The search concerned 10 crystals that contain magnesium. A basal-plane lattice thermal conductivity at 300 K of 15.1 W/(m K), with a tolerance of 0.4 W/(m K), was to be found, and the candidates were calculated one at a time at the PET-OMat-S level with UPET 0.3.1.

From earlier calculations, the following values of Debye temperature are available for the candidates.

\begin{tabular}{lr}
\hline
candidate & elastic Debye temperature (K) \\
\hline
Mg2ZnCdS4 (P3m1) & 298.6 \\
MgSnO3 (R-3) & 536.5 \\
MgHgS2 (I-42d) & 220.8 \\
MgZn2SeS2 (P3m1) & 306.1 \\
Mg3P2 (P-3m1) & 420.4 \\
MgZn2Se2S (I-4m2) & 279.6 \\
MgCdHgTe3 (P3m1) & 153.2 \\
MgZn2Se3 (I-4m2) & 260.9 \\
MgSiO3 (R3c) & 953.1 \\
LiMgSb (P6\_3mc) & 248.7 \\
\hline
\end{tabular}

Since, for crystals that contain magnesium, a higher Debye temperature has mostly been accompanied by a higher basal-plane lattice thermal conductivity at 300 K in earlier results, candidates are chosen with this in view.

A first calculation for MgZn2Se3 gave 12.8 W/(m K).

A result below the target was obtained, so MgZn2SeS2 was selected, having a higher Debye temperature of 306.1 K. The calculation gave 13.5 W/(m K).

Since the last result was too low, a candidate with a higher Debye temperature was taken. For Mg3P2 (420.4 K), 2.3 W/(m K) was obtained.

The result for Mg3P2 moved away from the target, contrary to the rule of thumb. The Debye temperature is therefore not the only factor, and the search was continued. Since the last result was too low, a candidate with a higher Debye temperature was taken. For MgSiO3 (953.1 K), 15.1 W/(m K) was obtained.

The target of 15.1 W/(m K) is thus met within the tolerance, and the search is concluded after four runs.